At what share of P replaced by As is the maximum zone-centre vibration frequency of AlP (zinc blende) equal to 391 cm⁻¹, within 3 cm⁻¹? We answer with PBEsol+D3(BJ) runs in VASP 6.6.1. The search is restricted to 0, 25, 50, 75 and 100 %, since no other settings can be run.

We begin at 50 % and obtain 428 cm⁻¹. Too high. A single run does not tell the direction, so we try 0 % as well and get 447 cm⁻¹. That went the wrong way, so the next setting is 100 %, across from the earlier runs. It yields 393 cm⁻¹. This is within the tolerance, and the search stops here, after three runs.